Matching a required transverse speed of sound within a set of crystals of three elements

We are looking for a transverse speed of sound of 4.02 km/s, within 0.09 km/s, among 14 crystals of three elements. The transverse speed of sound is calculated for one crystal at a time, with PET-MAD-S 1.6 in UPET 0.3.1.

The table below gives the mean atomic mass of each candidate, which is known beforehand.

<table>
<tr><th>candidate</th><th>structure</th><th>mean atomic mass (u)</th></tr>
<tr><td>ZrHf2N2</td><td>P2/m</td><td>95.2</td></tr>
<tr><td>Hf4SeS7</td><td>R3m</td><td>84.8</td></tr>
<tr><td>Mg2SeS</td><td>Cm</td><td>39.9</td></tr>
<tr><td>Zr6CN3</td><td>R3</td><td>60.1</td></tr>
<tr><td>TiVSi2</td><td>Cmmm</td><td>38.7</td></tr>
<tr><td>CaSnTe2</td><td>P4/mmm</td><td>103.5</td></tr>
<tr><td>WMoB4</td><td>P-3m1</td><td>53.8</td></tr>
<tr><td>CsPbF3</td><td>cubic perovskite</td><td>79.4</td></tr>
<tr><td>HfNbN2</td><td>Ama2</td><td>74.9</td></tr>
<tr><td>LiSbTe2</td><td>R-3m</td><td>96.0</td></tr>
<tr><td>TiPdSn</td><td>half-Heusler</td><td>91.0</td></tr>
<tr><td>SrCdSi</td><td>P-6m2</td><td>76.0</td></tr>
<tr><td>Ru2SiGe</td><td>Heusler</td><td>75.7</td></tr>
<tr><td>HfRhSi</td><td>P-62m</td><td>103.2</td></tr>
</table>

Earlier results for crystals of three elements show that those with a higher mean atomic mass mostly have a lower transverse speed of sound. We use this to guide the choice.

First up is ZrHf2N2, with a result of 3.01 km/s. This is too low, so a crystal with a lower mean atomic mass is chosen next: HfNbN2, with a mean atomic mass of 74.9 u. It gives 4.05 km/s. So this crystal is the one we were looking for.